## KMgF3 (cubic perovskite): finding the right uniaxial strain along z for a target band gap

Here's the question. At what uniaxial strain along z does the band gap of KMgF3 (cubic perovskite) reach 6.90 eV, within 0.01 eV? We answer it with PBEsol calculations in the unnamed code. We can't pick any setting we like. We can run at 0, +0.6, +1.8, +2.4 and +3 %, and only there.

At 0 %, the result is 7.12 eV. That's our starting point. The first run used the extreme setting. Its value came out too high. That leaves one direction. We try +0.6 % and get 7.07 eV.

A linear estimate from the last two runs says about +2.64 %. Closest available is +2.4 %. It gives 6.93 eV. The straight line through the last two results reaches the target near +2.79 %. So next is +3 %, the closest we have. That gives 6.89 eV. This one is within the tolerance. So we are finished. It took four runs.

Let's put all the runs in one table, first to last.

```
strain (%)  band gap (eV)
0                    7.12
0.6                  7.07
2.4                  6.93
3                    6.89
```